## Electron affinity of films that contain sulfur: locating a target value

Task: find, among 15 films that contain sulfur, a crystal whose electron affinity is 4.2 eV (tolerance 0.1 eV). Method: PBE, program: CP2K, one candidate per run. The following table lists the band gap of each candidate, known from earlier calculations.

```
candidate,crystal structure,film,band gap (eV)
Zn5TeS4(100),I-4m2,7.9 Å,1.366
Pb6Te2SeS3(100),C2/m,19.8 Å,0.386
CoSbS(100),Pmn2_1,3.6 Å,0.231
ZnAlInS4(11-20),R3m,4.0 Å,1.621
ZnS(10-10),P6_3mc,11.1 Å,0.885
Al2CS(11-20),P3m1,3.5 Å,1.823
CdHgSeS(11-20),R3m,8.6 Å,1.115
Zn5Te2SeS2(010),Imm2,6.2 Å,1.424
NiPt3S4(110),Pmmm,9.0 Å,0.244
Ti3S2O4(001),–,"7 Å, S at the surface",1.056
AlCuS2(110),I-42d,9.4 Å,1.540
Ge2TeS(010),Cm,16.1 Å,0.944
MgS(10-10),P6_3mc,3.5 Å,1.084
GaCuS2(110),I-42d,3.8 Å,2.036
Pb5TeS4(010),C2/m,8.6 Å,1.284
```

Earlier results for films that contain sulfur show that those with a larger band gap mostly have a smaller electron affinity. This guides the choice of the next candidate.

Ge2TeS(010) is calculated first and gives 3.9 eV.

The last result is too low, so the next candidate has a smaller band gap: ZnS(10-10), with 0.885 eV. It gives 4.2 eV.

The result is within the tolerance, so this is the crystal that was looked for.